**Searching among crystals that contain vanadium for a given formation energy**

We look among 10 crystals that contain vanadium for one with a formation energy of -0.561 eV/atom, within 0.080 eV/atom. The candidates are calculated one after the other with PBEsol, using VASP.

Previous calculations provide the mean nearest-neighbour distance of each candidate, and the table below gathers them together.

\begin{tabular}{lr}
\hline
candidate & mean nearest-neighbour distance (Å) \\
\hline
V2MoO8 (Cmm2) & 1.7313 \\
NbVIn2O6 (R-3) & 2.0433 \\
ScVGaAs (Pmn2\_1) & 2.5565 \\
NbV2N3 (P-3m1) & 2.0729 \\
VWGe (I4mm) & 2.6390 \\
TaV2SbO10 (P4) & 1.7641 \\
Hf3V3C4 (P3m1) & 2.1107 \\
V2SeS (P-6m2) & 2.3868 \\
Ti4V4Mn4FeCo3 (I4mm) & 2.4733 \\
KVSe2 (R3m) & 2.7208 \\
\hline
\end{tabular}

Within crystals that contain vanadium, earlier calculations suggest that a larger mean nearest-neighbour distance usually comes with a higher formation energy. That tendency guides which candidate is tried next.

We start with NbV2N3. Its formation energy is -1.174 eV/atom. As the result lies below the target, the next choice is V2SeS, with a larger mean nearest-neighbour distance of 2.3868 Å. It gives -0.804 eV/atom. From the last two results, a straight line suggests a mean nearest-neighbour distance of about 2.5930 Å. The remaining candidate closest to this is ScVGaAs (2.5565 Å), giving -0.545 eV/atom. This is the crystal that was sought, so the search stops after three runs.